Status of the search among crystals of space group P4/nmm that contain palladium for a wanted volume per atom

The task is to find, among 13 crystals of space group P4/nmm that contain palladium, a crystal whose volume per atom is 13.9 Å³ to within 0.2 Å³. Each candidate is calculated separately using the unnamed plane-wave code with r2SCAN.

The mean atomic mass of each candidate is already known and is listed below.

```json
[
  {"candidate": "Ag2AuPdSn2", "mean atomic mass (u)": 126.1},
  {"candidate": "AgPd", "mean atomic mass (u)": 107.1},
  {"candidate": "Ti2Pd", "mean atomic mass (u)": 67.4},
  {"candidate": "Nb2Pd", "mean atomic mass (u)": 97.4},
  {"candidate": "Ni2AuPdSn2", "mean atomic mass (u)": 109.7},
  {"candidate": "TaPd", "mean atomic mass (u)": 143.7},
  {"candidate": "PdRu", "mean atomic mass (u)": 103.7},
  {"candidate": "NbPd", "mean atomic mass (u)": 99.7},
  {"candidate": "NiPdGe", "mean atomic mass (u)": 79.2},
  {"candidate": "ZrPdP2", "mean atomic mass (u)": 64.9},
  {"candidate": "LaPd2Sb2", "mean atomic mass (u)": 119.1},
  {"candidate": "Cu2AuPdSn2", "mean atomic mass (u)": 111.3},
  {"candidate": "CaPdBN", "mean atomic mass (u)": 42.8}
]
```

Among crystals of space group P4/nmm that contain palladium, earlier results show that a higher mean atomic mass mostly goes with a larger volume per atom. I let this guide which candidate to try.

I started with Nb2Pd. Its volume per atom comes out as 17.0 Å³. Above target, so the next candidate is ZrPdP2, with a lower mean atomic mass of 64.9 u. It gives 16.0 Å³. Since the result is too high, I moved to CaPdBN, whose mean atomic mass is lower at 42.8 u. The result is 13.5 Å³. At this stage I have no further candidate to try. According to my results and the rule behind the search, the mean atomic mass of the wanted crystal should be between 42.8 u and 64.9 u, and none of the untried crystals lies there. The closest I reached was 13.5 Å³, for CaPdBN.